**Selection from crystals that contain titanium by bulk modulus**

The search covers 8 crystals that contain titanium, with the aim of finding a bulk modulus of 136.2 GPa (tolerance 6.0 GPa). Candidates were calculated one after another with PET-OMAD-S in UPET. Values of the formation energy from earlier calculations are collected below for all candidates.

```
candidate    structure  formation energy (eV/atom)
TiAl3C3       P6_3/mmc                     -0.2867
TiNb7N8           Pmmm                     -1.2794
ZrHfTiN3         P-3m1                     -1.9346
TiCu            P4/nmm                     -0.1593
Ti3Ta2Nb2N7        R3m                     -1.4990
Zr2TiN3           P2/m                     -1.9181
TiTa4NbC6           Cm                     -0.7528
Ti4Al3Si          Cmmm                     -0.4780
```

Among crystals that contain titanium, a higher formation energy has mostly gone with a lower bulk modulus in earlier results, and the selection was made accordingly. The search starts with Ti3Ta2Nb2N7, which gives 284.6 GPa. To lower the result, a candidate with a higher formation energy was selected: TiCu, with -0.1593 eV/atom. It gives 133.0 GPa. With this result within the tolerance, the search is complete. It required two runs.